## Search over shear strain between [001] and [010] for a target band gap in AlGa5P6 (Cm)

This section determines the shear strain between [001] and [010] at which AlGa5P6 (Cm) has a band gap of 1.559 eV, within 0.007 eV, using PBEsol in GPAW with local orbitals. The crystal structures were relaxed with PBE before these calculations. For this search, the permitted settings are 0, +0.75, +1.5 and +2.25 % and no others.

With the first setting, 0 %, the value is 1.596 eV. A value that is too high, from a first run at an extreme setting, leaves settings on one side only. Next in line was +0.75 %, which gave 1.556 eV. Since the result falls within the tolerance of the target, the search ends.